The question was at which biaxial strain in the (0001) plane the volume per atom of MoS2 (P6_3/mmc) would come to 18.159 Å³, with a tolerance of 0.030 Å³. Calculations with r2SCAN+D3(BJ)-ATM in the unnamed code were used to answer it. Runs were limited to 0, +0.75, +1.5 and +2.25 %, and the answer was sought among these settings only.

Starting at +0.75 %, the calculation returned 18.365 Å³. The result was too high, and it is known that stretching a crystal usually gives it more volume. The search therefore moved to 0 %, which gave 18.148 Å³. This was within the tolerance, and the search ended there.